The task: find, among 10 crystals that contain oxygen, a crystal whose maximum zone-centre phonon frequency without LO shift is 763.93 cm⁻¹ within 9.00 cm⁻¹. We run MACE-MPA-0+D3(BJ) in MACE, one candidate at a time.

Earlier calculations provide the mean nearest-neighbour distance for every candidate, listed in the following table.

```
candidate	structure	mean nearest-neighbour distance (Å)
ScTaO4	I-4m2	1.9993
KLiO2	P6_3/mmc	2.0415
NbCuO3	R3c	1.9768
YAl2Cu3O6	C2/m	1.8939
Hf2GeO6	C222	1.8330
HfGeO4	Cmmm	1.9408
AlAgPt3O8	R3m	2.0231
ScTaPb2O6	Pmm2	2.0669
TaNbSb2O10	Pm	1.9482
LuGaO3	R32	2.0540
```

For crystals that contain oxygen, earlier results point to a pattern: when the mean nearest-neighbour distance is larger, the maximum zone-centre phonon frequency without LO shift is mostly lower. We choose candidates with that in mind.

The first calculation, for TaNbSb2O10, gives a maximum zone-centre phonon frequency without LO shift of 860.39 cm⁻¹. That is too high, so the next pick has a larger mean nearest-neighbour distance: AlAgPt3O8, at 2.0231 Å. It gives 628.90 cm⁻¹. From the last two results, a straight line gives a mean nearest-neighbour distance of about 1.9794 Å. Closest among the rest is NbCuO3 at 1.9768 Å, which gives 759.82 cm⁻¹. That matches the target 763.93 cm⁻¹ within the tolerance, so this is the crystal we wanted.